The aim is to find the biaxial strain in the (100) plane at which the mean nearest-neighbour distance of Al4GaSb5 (Imm2) reaches 2.6761 Å, within 0.0010 Å. Calculations with PBEsol in VASP 6.6.1 are used to answer this. The choice is limited to -0.75, 0, +0.75 and +1.5 %, because runs were possible only at these settings.

At 0 %, the first calculation gives 2.6624 Å.

Up to this point the value was too low. It is known that stretching a crystal usually moves its atoms apart, so the search moved to +0.75 % and obtained 2.6697 Å.

A linear estimate based on the last two runs points to about +1.41 %. We therefore run at +1.5 %, the closest available setting, and obtain 2.6766 Å.

This meets the target within the tolerance, which ended the search.